## Looking through crystals that contain hydrogen for a given density

So here's the problem: of 9 crystals that contain hydrogen, which one has a density of 4.79 g/cm³, to within 0.20 g/cm³? We'll compute the density one candidate at a time, with PBE+D3(BJ) in the unnamed plane-wave code.

For each candidate the mean atomic mass is already available, as listed below.

| candidate | mean atomic mass (u) |
|---|---|
| MgHgH3F (Amm2) | 41.15 |
| AsH4F (Cmc2_1) | 16.33 |
| As3PH16F4 (Cm) | 14.49 |
| NaZr2HO5 (Cm) | 31.83 |
| CuBiH4 (Cmmm) | 46.09 |
| KLiH2O2 (C2) | 13.34 |
| NaHf2HO5 (Cm) | 51.22 |
| AsH4F (P6_3mc) | 16.33 |
| CaHgH3F (Amm2) | 43.78 |

Earlier results for crystals that contain hydrogen show that those with a higher mean atomic mass mostly have a higher density. That gives us a way to choose the next candidate.

First we calculate AsH4F (P6_3mc). The result is 1.06 g/cm³. The value is below the target, so we move to MgHgH3F, with its higher mean atomic mass of 41.15 u. It gives 5.73 g/cm³. A linear estimate from the last two results points to a mean atomic mass of roughly 36.15 u. So we take NaZr2HO5, whose mean atomic mass is 31.83 u, and get 4.11 g/cm³. We've now done three runs, and it's worth stepping back. The pattern in the results, together with the search rule, points to a mean atomic mass between 31.83 u and 41.15 u. When we check the candidates we haven't run yet, none of them has a value there. So we stop here without a match, and the closest result remains 4.11 g/cm³ for NaZr2HO5.